Calculations with PBEsol+D3, performed in GPAW 26.7.0, were used to establish at which number of layers the minimum direct gap of CdCl2 (R-3m) came to 4.0 eV within a tolerance of 0.1 eV. Before these calculations, the structures were relaxed with PBE+D3(BJ). Only the settings 1, 2, 3 and 5 layers were accessible to the calculations.

The search began at 5 layers, where the result was 3.5 eV. Because the opening run sat at an extreme of the range and its result fell short of the target, the search continued from the one side left open. Setting 2 layers was tried next and yielded 3.7 eV. The last step had gone in the right direction but not far enough, so the next run was made further on, at 1 layer. It gave 4.0 eV. This met the target of 4.0 eV within the tolerance, and no further runs were made.